The goal is to find, among 11 crystals that contain carbon, one with a minimum direct gap of 1.711 eV to within 0.200 eV. We compute the minimum direct gap candidate by candidate, using r2SCAN+rVV10 in the unnamed plane-wave code. What we have to start with is the mean atomic mass of each one:

| candidate | mean atomic mass (u) |
|---|---|
| HfSi6C7 (R3m) | 30.8 |
| HCCl2 (P2_1/c) | 21.0 |
| Li4HfCO6 (C2) | 26.2 |
| Te3H8C16 (P2_12_12_1) | 21.6 |
| Te2C (Pnma) | 89.1 |
| H2C9S2I2N2 (P-1) | 26.8 |
| Si6GeC7 (R3m) | 23.2 |
| MgCN2 (P6_3/mmc) | 16.1 |
| NaCNO (Cm) | 16.3 |
| CS2 (rutile) | 25.4 |
| MgCO3 (R-3c) | 16.9 |

Because earlier results for crystals that contain carbon show a higher mean atomic mass mostly paired with a smaller minimum direct gap, the mean atomic mass guides which candidate to try. Starting with HCCl2, we get a minimum direct gap of 5.587 eV. The result exceeds the target, and the search turns to a higher mean atomic mass. The choice is Te2C, at 89.1 u, which yields 1.065 eV. The result lies below the target. The next candidate therefore has a lower mean atomic mass, namely HfSi6C7 at 30.8 u, and gives 1.565 eV. So the search ends at HfSi6C7, with 1.565 eV, after three runs.